Which of 8 crystals that contain germanium has a mean nearest-neighbour distance of 2.075 Å, within 0.030 Å? I calculated the mean nearest-neighbour distance with rVV10 in the unnamed plane-wave code, one candidate at a time.

Each candidate's mean atomic mass was available before the search:

\begin{tabular}{lr}
\hline
candidate & mean atomic mass (u) \\
\hline
HfGe3Sn2O9 (P4mm) & 52 \\
PdGeS3 (C2/m) & 55 \\
ZnGe2SnO4 (Pmm2) & 49 \\
GaGeSbTe4 (R3m) & 111 \\
GeS (NiAs type) & 52 \\
Cr2SiGeSe6 (R3) & 68 \\
SiGe (P3m1) & 50 \\
Ge4Sn2Pb2SeS7 (Cm) & 78 \\
\hline
\end{tabular}

Earlier results offer a useful hint for crystals that contain germanium. Those with a higher mean atomic mass mostly also have a larger mean nearest-neighbour distance, so I chose with that in mind.

I started with PdGeS3, which gives 2.296 Å. Since the value is too high, I chose ZnGe2SnO4, with a mean atomic mass of 49 u, which is lower. The result is 2.072 Å. So this is the crystal the search was meant to find.